Which of 15 crystals of space group Cm has a minimum direct gap of 0.76 eV, within 0.10 eV? To find out, we calculate the minimum direct gap with r2SCAN in VASP, one candidate at a time. The atomic positions and cell shapes come from an earlier relaxation with PBEsol. The mean atomic mass of every candidate is already known:

| candidate | mean atomic mass (u) |
|---|---|
| Bi2Sb2Te5Se | 138 |
| Ga2InN3 | 49 |
| Cd3HgTe4 | 131 |
| ScInO3 | 42 |
| Mg2GeSnO6 | 34 |
| Al3GaS6 | 34 |
| AlGaO3 | 29 |
| Zn5Se2S3 | 58 |
| Al4GaInN6 | 31 |
| Sc3GaInN5 | 39 |
| Y4Sc2GaInN8 | 46 |
| Sc3InO6 | 35 |
| GaInO3 | 47 |
| Y3Sc2Al3N8 | 34 |
| Ga2PN | 46 |

Among crystals of space group Cm, a higher mean atomic mass has mostly gone together with a smaller minimum direct gap in earlier results. That helps decide which candidate to try.

First up is AlGaO3, and its minimum direct gap is 4.05 eV.

That is too high, so the next pick has a higher mean atomic mass: Cd3HgTe4, at 131 u. It gives 0.75 eV.

That matches the target of 0.76 eV, so this crystal is the one the search was after.